We look for the biaxial strain in its plane at which HfTaSn2S8 (single layer) has a work function of 5.691 eV. A deviation of up to 0.008 eV is accepted. Each run is a PBEsol calculation with GPAW. The list of possible settings is fixed: -1.5, -0.75, 0, +0.75 and +1.5 %. Runs at other settings are not possible.

The first run, at 0 %, gives 5.726 eV.

Too high so far. We do not yet know which way to move, so we test +0.75 %. This gives 5.764 eV.

A straight line through the last two runs reaches the target at about -0.69 %. The nearest available setting is -0.75 %, which gives 5.687 eV.

That is close enough to 5.691 eV. We stop after three runs.

All runs from this page are collected here. They appear in the order they were made.

```
strain (%),work function (eV)
0,5.726
0.75,5.764
-0.75,5.687
```